Screening crystals that contain silicon for a target volume per atom

The task is to find, among 14 crystals that contain silicon, a crystal with a volume per atom of 13.6 Å³ to within 0.6 Å³. Each candidate is calculated in turn with r2SCAN+rVV10 in VASP.

The following table collects the mean atomic mass, which is known in advance for all candidates.

```
candidate          mean atomic mass (u)
HfSiO4 (P-6m2)                    45.10
TiNiIr2Si4 (Pm)                   75.42
SiGeSn2 (P-4m2)                   84.53
Co3NiSi8 (Pm-3m)                  38.35
SiGe2Pb (P-4m2)                   95.14
TiTa2Si2 (P4/mbm)                 93.19
Si5C7 (Amm2)                      18.71
Si5Sn (P2_1/m)                    43.19
Si3Ge3Sn2 (Cm)                    67.45
Si3C (P3m1)                       24.07
TiNb2Si2 (P4/mbm)                 57.97
SiSn2Pb (R3m)                    118.18
AlSiPbH (P3m1)                    65.82
TiSiO4 (F-43m)                    23.32
```

The choice of candidates was guided by earlier results for crystals that contain silicon, in which a higher mean atomic mass mostly came with a larger volume per atom.

Starting with TiNb2Si2, the calculated volume per atom is 15.5 Å³. To bring the result down, we choose a crystal with a lower mean atomic mass, HfSiO4 at 45.10 u, which gives 22.7 Å³. The result for HfSiO4 moved away from the target, against the rule of thumb, so the mean atomic mass is not all that counts. The search continues. Since the result lies above the target, we turn to a crystal with a lower mean atomic mass, namely Si5C7 (18.71 u), which yields 13.3 Å³. Its value matches the target of 13.6 Å³ within the tolerance, so this crystal is the one the search was looking for.